Finding the biaxial strain in the (010) plane that sets the minimum direct gap of Mg5ZnO6 (C2/m)

This search looks for the biaxial strain in the (010) plane at which Mg5ZnO6 (C2/m) has a minimum direct gap of 3.613 eV, within 0.010 eV. Each run uses PBE in VASP 6.6.1. Runs are available only at -1.5, -0.75, 0, +0.75 and +1.5 %.

At 0 %, the first run gives 3.477 eV.
This lies below the target. A single run cannot show the trend, so the next run is at +0.75 %. The result is 3.407 eV.
From a straight line through the last two runs, the target lies at about -1.46 %. At -1.5 %, the nearest setting, the result is 3.612 eV.
No further runs are needed. The tolerance is met.